Among 11 crystals that contain cadmium, one with a Young's modulus within 1.0 GPa of 44.8 GPa is sought. Calculations with LDA in CP2K are run for one candidate at a time.

From earlier calculations, the candidates have the following values of the volume per atom.

```
candidate     structure  volume per atom (Å³)
ZnCdTe2             R3m                 30.36
CdSnTeSe         P4/mmm                 26.08
Mg2Cd2Te2SeS       Pmm2                 28.91
Ti3CdC            Pm-3m                 14.36
Cd4Te2SeS          Pmm2                 29.56
Cd2AsP3              C2                 21.94
CdHgSeS             R3m                 26.13
CdCl2              Pnnm                 23.47
Zn3Cd2Se2S3         R3m                 22.06
Zn2CdSe3           P3m1                 23.62
Zn2CdS3            P3m1                 20.47
```

The choice of candidates follows a pattern seen in earlier results for crystals that contain cadmium: a larger volume per atom mostly comes with a lower Young's modulus. For Cd4Te2SeS, the first candidate, the result is 42.9 GPa. The result falls short of the target. Moving to a smaller volume per atom, the next candidate is Mg2Cd2Te2SeS (28.91 Å³), which gives 41.3 GPa. The result for Mg2Cd2Te2SeS moved away from the target, against the rule of thumb, so volume per atom is not all that counts. The search goes on. Since the value is below the target, a candidate with a smaller volume per atom is chosen: CdHgSeS, at 26.13 Å³. Its result is 44.1 GPa. That makes it the crystal sought, and the search stops after three runs.